Which of the 8 crystals that contain indium reaches a minimum optical phonon frequency of 62 cm⁻¹, within 2 cm⁻¹? The candidates are calculated in turn with PBEsol, using the unnamed plane-wave code. Earlier calculations give the volume per atom for each candidate, as shown below.

| candidate | structure | volume per atom (Å³) |
|---|---|---|
| AlIn3As2P2 | R3m | 25.390 |
| MnInGe | P4/nmm | 16.848 |
| In5As2P3 | I-4m2 | 26.477 |
| In2SbP | P-4m2 | 29.761 |
| GaIn4N5 | R-3m | 11.921 |
| Li2ScInO4 | I-4m2 | 10.468 |
| Mg2InN | R-3m | 16.797 |
| InCuPd2 | P-6m2 | 15.567 |

In earlier results for crystals that contain indium, the volume per atom and the minimum optical phonon frequency mostly move in opposite directions: a larger volume per atom goes with a lower minimum optical phonon frequency. This is used to select the next candidate.

The first candidate is InCuPd2, and its minimum optical phonon frequency comes out as 86 cm⁻¹. The value is above the target, which points to a larger volume per atom. Accordingly, AlIn3As2P2 (volume per atom 25.390 Å³) is calculated and gives 38 cm⁻¹. This is too low, so a crystal with a smaller volume per atom is chosen next: MnInGe, with a volume per atom of 16.848 Å³. It gives 79 cm⁻¹. The search is therefore concluded without a crystal that meets the target of 62 cm⁻¹. On the evidence collected and by the search rule, the volume per atom of the wanted crystal should lie between 16.848 Å³ and 25.390 Å³. No candidate that has not yet been computed lies in this range. Of the crystals examined, MnInGe came closest, with 79 cm⁻¹.